# Crystals that contain chromium with a specified Debye temperature

The task is to find, among 8 crystals that contain chromium, one with a Debye temperature within 20.00 K of 488.55 K. Each candidate requires a separate PET-OMat-S calculation in UPET.

Values of mean atomic mass, already known for all candidates, are as follows.

| candidate | mean atomic mass (u) |
|---|---|
| TiCrMoN3 (P3m1) | 39.6 |
| NbCr2WN2 (P4mm) | 68.1 |
| Hf4TiCrN6 (Cmmm) | 74.8 |
| Ta2CrMoN4 (P3m1) | 70.7 |
| ZrCr3CN3 (P3m1) | 37.7 |
| CrPd4 (I4/m) | 95.5 |
| CrMo3N4 (P2/m) | 49.5 |
| Nb2CrN3 (P-6m2) | 46.6 |

Earlier results for crystals that contain chromium show that those with a higher mean atomic mass mostly have a lower Debye temperature. This guides the choice of the next candidate.

Calculation begins with Ta2CrMoN4, which gives 258.96 K.

The result falls short of the target. The next candidate has a lower mean atomic mass: CrMo3N4 (49.5 u), giving 759.18 K.

The result exceeds the target. The next candidate has a higher mean atomic mass: NbCr2WN2 (68.1 u), giving 544.68 K.

The search ends without a result. From the results so far and the rule that guided the search, the wanted crystal should have a mean atomic mass between 68.1 u and 70.7 u. No untried candidate lies in this range. The closest result is that of NbCr2WN2, 544.68 K.